For CsTlCl3 (Fm-3m), we search for the biaxial strain in the (001) plane at which the minimum direct gap equals 1.59 eV within 0.01 eV. All runs use r2SCAN in VASP. The set of possible settings consists of -3, -2, -1 and 0 % and nothing in between.

The first run, at 0 %, gives 1.80 eV.
The run at the extreme setting returns a value above the target. This leaves settings on one side only, and the next candidate there is −2 %. It yields 1.66 eV.
The last two runs, joined by a straight line, reach the target near −3.0 %. The run at −3 %, the nearest setting, returns 1.58 eV.
That is close enough to the target 1.59 eV, and the search ends. It takes three runs in total.